Searching crystals that contain tin for a chosen density

The task is to find which of 9 crystals that contain tin comes to a density of 5.377 g/cm³, allowing 0.200 g/cm³. The candidates are calculated with PET-OMAD-S in UPET 0.3.1, one at a time.

The following table gives the mean atomic mass of all candidates, which is known beforehand.

```
candidate	structure	mean atomic mass (u)
ZnSnN2	Pm	53.03
Mg4ZrSi2SnN8	P1	29.71
ZnSnAsP	R3m	72.50
GeSnO3	cubic perovskite	47.87
Cu3Sn	Fm-3m	77.34
Si8GeSn3	C2	54.45
Si2Sn3Pb3	P3m1	129.24
SnSb	Pmma	120.23
Nb6SnPb	Pm-3	110.42
```

Previous results for crystals that contain tin indicate that the density is mostly higher where the mean atomic mass is higher. This relation guided the search. Mg4ZrSi2SnN8 is calculated first, with a result of 4.056 g/cm³. Since the result is below the target, a crystal with a higher mean atomic mass is chosen next. This is ZnSnN2, whose mean atomic mass is 53.03 u, and it gives 6.500 g/cm³. A straight line through the two latest results points to a mean atomic mass near 42.31 u. The remaining candidate closest to this is GeSnO3 (47.87 u). The calculation yields 6.168 g/cm³. Since no untried candidate has a mean atomic mass between 29.71 u and 47.87 u, which is where the results and the search rule place the wanted crystal, the search ends without a result. GeSnO3 came closest, with 6.168 g/cm³.